One candidate at a time, vdW-DF-cx runs in SIESTA 5.4.2 look for a crystal among 10 crystals with the Heusler structure with a density of 11.551 g/cm³, within 0.300 g/cm³. The mean atomic mass of each candidate is already known:

<table>
<tr><th>candidate</th><th>mean atomic mass (u)</th></tr>
<tr><td>LiAl2Rh</td><td>40.95</td></tr>
<tr><td>AgAuPd2</td><td>129.42</td></tr>
<tr><td>LiGa2Rh</td><td>62.32</td></tr>
<tr><td>LiIn2Rh</td><td>84.87</td></tr>
<tr><td>MgIr2Ge</td><td>120.34</td></tr>
<tr><td>NaLi2Sb</td><td>39.66</td></tr>
<tr><td>LiAuPd2</td><td>104.19</td></tr>
<tr><td>Zn2AgAu</td><td>108.90</td></tr>
<tr><td>InAuPd2</td><td>131.16</td></tr>
<tr><td>Cd2AgAu</td><td>132.41</td></tr>
</table>

Earlier results for crystals with the Heusler structure show that a higher mean atomic mass mostly goes with a higher density, which guides the choice. The search starts with MgIr2Ge, which gives 13.920 g/cm³. The result is too high. Next comes LiAuPd2, whose mean atomic mass is lower (104.19 u). It gives 11.482 g/cm³. The result meets the target of 11.551 g/cm³, which ends the search with this crystal.